Which of 8 crystals that contain sulfur has a minimum optical phonon frequency of 12.33 cm⁻¹, within 2.00 cm⁻¹? I calculate the minimum optical phonon frequency with PBE+D3 in VASP, one candidate at a time. Below is the mean atomic mass of all candidates, known before the search.

```
candidate        mean atomic mass (u)
In2SeS (P-6m2)                   85.2
GaInS2 (P6_3mc)                  62.2
Hg2TeS (P-4m2)                  140.2
Mg3ZnS4 (Cmmm)                   33.3
Cd2TeS (P-4m2)                   96.1
LiSbS2 (R-3m)                    48.2
Zn2TeS (P-4m2)                   72.6
Al2SeS (P-6m2)                   41.2
```

Among crystals that contain sulfur, earlier results show that a higher mean atomic mass mostly comes with a lower minimum optical phonon frequency. So I use the mean atomic mass to decide which candidate to try.

My first calculation is for LiSbS2, which gives 32.73 cm⁻¹.

The result is above the target. I therefore choose Zn2TeS, with a higher mean atomic mass of 72.6 u, and get 71.28 cm⁻¹.

The result for Zn2TeS moved away from the target, against the rule of thumb, so mean atomic mass is not all that counts. I continue the search. I need a lower value, so I go to a crystal with a higher mean atomic mass. For Hg2TeS, with 140.2 u, I get 10.93 cm⁻¹.

So this crystal is the one I wanted, and I stop here.